Screening crystals that contain fluorine for a target transverse speed of sound

Among 13 crystals that contain fluorine, a crystal with a transverse speed of sound of 3.1 km/s, within 0.1 km/s, is sought. The candidates are calculated individually with SevenNet-l3i5 in SevenNet.

For each candidate, the volume per atom has already been calculated. These values are as follows.

```
candidate	structure	volume per atom (Å³)
Mg3ZnF8	Immm	11.54
RbKMg2F6	Fm-3m	13.71
NaMgF3	cubic perovskite	12.35
NbSeF2	P4/mmm	21.50
Ca3ZnF8	Cmmm	15.25
RbKCd2F6	Fm-3m	18.05
RbZn2BO3F2	R32	17.91
SrCaHf2O4F4	Pm	13.03
Cs4AgF5	C2/m	30.76
NbSF2	P4/mmm	20.39
NbTeF2	P4/mmm	23.34
Cd2HgF6	P-3m1	14.23
LaLuF6	P2/m	15.89
```

Previous calculations on crystals that contain fluorine show that a lower transverse speed of sound is mostly found together with a larger volume per atom. The next candidate is chosen with this in mind.

1. The first candidate is NbTeF2, with a transverse speed of sound of 2.7 km/s.
2. The result is too low, so a crystal with a smaller volume per atom is taken next: NbSF2, with a volume per atom of 20.39 Å³. It gives 3.4 km/s.
3. On a linear estimate from the last two results, a volume per atom of roughly 21.65 Å³ is required. The nearest remaining candidate is NbSeF2, at 21.50 Å³, which yields 3.1 km/s.

Since the value is sufficiently close to the target of 3.1 km/s, this is the crystal that was being looked for. The search required three runs.